We look for a crystal with an elastic constant C33 of 137 GPa, within 6 GPa, among 10 crystals that contain arsenic. Each candidate is calculated separately with PET-OMat-S, using UPET 0.3.1.

Earlier calculations provide the mean nearest-neighbour distance for every candidate. These values are collected in the following table.

| candidate | mean nearest-neighbour distance (Å) |
|---|---|
| Mg3As2 (P-3m1) | 2.6870 |
| AlIn3BiAs3 (R3m) | 2.6692 |
| Y2AsN (P3m1) | 2.3987 |
| NiIrAs (P4/nmm) | 2.3866 |
| AlGa6As4P3 (R3m) | 2.4257 |
| VPb2AsO6 (P4/mmm) | 2.1159 |
| In4Sb2AsP (R3m) | 2.7128 |
| BaNbMnAs2 (I-4m2) | 2.7504 |
| Ag3AsSe4 (I-42m) | 2.5127 |
| Li4CuAgAs2 (R3m) | 2.6084 |

Earlier results for crystals that contain arsenic show that those with a larger mean nearest-neighbour distance mostly have a lower elastic constant C33. This trend guides the choice of the next candidate. Starting with AlIn3BiAs3, we obtain 83 GPa. Since the last result is too low, Ag3AsSe4 is chosen next for its smaller mean nearest-neighbour distance of 2.5127 Å. The calculation gives 53 GPa. The calculation for Ag3AsSe4 did not follow the rule of thumb, as its result lies further from the target. The mean nearest-neighbour distance is thus only a rough guide, and the search proceeds. To raise the value toward the target, we move to a smaller mean nearest-neighbour distance with NiIrAs, whose mean nearest-neighbour distance is 2.3866 Å. Its result is 328 GPa. A straight line through the last two results puts the target at a mean nearest-neighbour distance of about 2.4742 Å. Of the candidates left, AlGa6As4P3 (2.4257 Å) comes nearest, and it gave 141 GPa. That value is close enough to the target of 137 GPa, so this crystal is the one sought.